To find the pressure that gives HC5SIO (P2_1/c) an effective hole mass of 1.25 mₑ (within 0.01 mₑ), I ran the unnamed code with r2SCAN+D3(BJ) at several settings. The calculations can only be done at 1.5, 3, 4.5 and 6 GPa, so those are the values to pick from.

At 6 GPa, the result was 2.40 mₑ. The value from the first run was too high, and that run already used an extreme setting. So the search can only go one way. 3 GPa comes next and gives 1.27 mₑ. That went the right way, but not far enough. Next was 1.5 GPa, further on. It gave 1.25 mₑ. This lies within the tolerance of the target. The search took three runs.

The table below lists every run in order.

<table>
<tr><th>pressure (GPa)</th><th>hole mass (mₑ)</th></tr>
<tr><td>6</td><td>2.40</td></tr>
<tr><td>3</td><td>1.27</td></tr>
<tr><td>1.5</td><td>1.25</td></tr>
</table>